We look among 13 crystals that contain niobium for one whose formation energy is -0.4456 eV/atom, to within 0.0800 eV/atom. Each candidate is calculated separately with LDA in Quantum ESPRESSO 7.5. From earlier calculations, the mean nearest-neighbour distance of each candidate is already known:

\begin{tabular}{lrr}
\hline
candidate & structure & mean nearest-neighbour distance (Å) \\
\hline
TiNbO4 & P-4m2 & 1.9545 \\
Hf4Nb3 & Imm2 & 2.7634 \\
NbMoN2 & Pmm2 & 2.1741 \\
Ti5NbN6 & P-3m1 & 2.0934 \\
NbW2Mo3 & C2/m & 2.7019 \\
NbBrN & P-3m1 & 2.3023 \\
Nb4ZnPt & C2/m & 2.7689 \\
Ti3NbC4 & P-43m & 2.0238 \\
ZrNb5N6 & R32 & 2.1709 \\
Nb3Si & Pm-3n & 2.5881 \\
TiNb2SiC4 & P3m1 & 1.9767 \\
Nb4CS3 & P3m1 & 2.3881 \\
NbIrRu2 & P4/mmm & 2.7128 \\
\hline
\end{tabular}

The choice is guided by earlier results for crystals that contain niobium, in which a larger mean nearest-neighbour distance mostly meant a higher formation energy.

The first run, for Nb4CS3, gives -0.9248 eV/atom. Too low, so we go to a larger mean nearest-neighbour distance: NbW2Mo3 (2.7019 Å), which gives -0.0587 eV/atom. Join the last two results with a straight line and the target falls at a mean nearest-neighbour distance near 2.5617 Å. We take Nb3Si, with 2.5881 Å, and get -0.4097 eV/atom. So this is the crystal we were looking for.